For La (hcp), which biaxial strain in the (0001) plane gives a density of 6.838 g/cm³ within 0.010 g/cm³? Calculations with PBEsol in the unnamed code answer this. We can run at -1.6, -0.8, 0, +0.8 and +1.6 % and at no other setting.

First run, at 0 %: 6.692 g/cm³. The last result was too low. The next step follows because stretching a crystal usually lowers its density. It is −0.8 %, which gives 6.765 g/cm³. By a straight line through the last two results, the target lies at about −1.60 %. Closest setting: −1.6 %. It gives 6.843 g/cm³. The target was 6.838 g/cm³. This result is within the tolerance, so the search stops.